# Setting the volume per atom of TaCo3 (Cu3Au type) through the strain along [001] under uniaxial stress

We want to know at which strain along [001] under uniaxial stress the volume per atom of TaCo3 (Cu3Au type) comes to 12.11 Å³, give or take 0.01 Å³. The calculations were done with PBE in GPAW 26.7.0. I should say that runs are possible at -1, 0, +1 and +2 % and at nothing in between.

The first setting tried was 0 %, and it gave 12.06 Å³.

The value so far is too low. Since stretching a crystal usually gives it more volume, the next setting belongs on the side that corrects this, so I tried +2 %, which gives 12.15 Å³.

Drawing a straight line through the last two results puts the target at roughly +1.1 %. The closest setting I could use was +1 %, and it gave 12.11 Å³.

This result is close enough to 12.11 Å³, so no further runs are needed. The search took three runs in total.

The table below lists every run from the steps above, in the order they were done.

| strain (%) | volume per atom (Å³) |
|---|---|
| 0 | 12.06 |
| 2 | 12.15 |
| 1 | 12.11 |